The task was to find, by calculation with PET-MAD-S 1.6 in UPET 0.3.1, the biaxial strain in the (001) plane at which NiPtGe2 (Pmc2_1) has a strain normal to the plane of -1.44 % within 0.30 %. I should say that runs are possible at -2.4, -1.2, +1.2 and +2.4 % and at nothing in between.

The first run, at +2.4 %, gave -2.84 %. The value so far is too low. Since a crystal that is stretched in a plane usually gets thinner across it, the next setting belongs on the side that corrects this, so I tried -1.2 %, which gives 1.46 %.

The linear estimate from the two latest runs is about +1.2 %. At +1.2 %, the nearest setting available, the result was -1.45 %. That meets the target within the tolerance, so there was no need to go further. In all, the search used three runs.